Calculations with r2SCAN in the unnamed plane-wave code are carried out at several settings of biaxial strain in the (10-10) plane in order to determine where the volume per atom of SiGe (P6_3mc) reaches 21.463 Å³, within 0.030 Å³. Calculations are available only at the following settings: -0.5, 0, +0.5 and +1 %.

The search begins at 0 %, where the result is 21.292 Å³.

At this stage the result is too low. It is known that stretching a crystal usually gives it more volume. The search therefore moves to +1 %, where the calculated value is 21.631 Å³.

The straight line through the two latest results crosses the target at about +0.50 %. Accordingly, the next run is made at +0.5 %, the closest available setting. It gives 21.461 Å³.

This is sufficiently close to 21.463 Å³, and the search concludes at this point.